The question here is at which biaxial strain in the (110) plane the strain normal to the plane of NbAs (I4_1md) reaches 0.819 %, within 0.080 %. Calculations with LDA in SIESTA 5.4.2 are used to answer it. Only the settings -2, -1, +1 and +2 % can be used for the calculations.

The search begins at +2 %. The result is -0.820 %. So far the result is too low. It is known that a crystal that is stretched in a plane usually gets thinner across it, and this points to -1 % as the next setting. That run gives 0.424 %.

Drawing a straight line through the last two results gives about -2.0 % for the target. The closest setting that can be run is -2 %. It gives 0.854 %. The value falls within the tolerance of the target, which completes the search in three runs.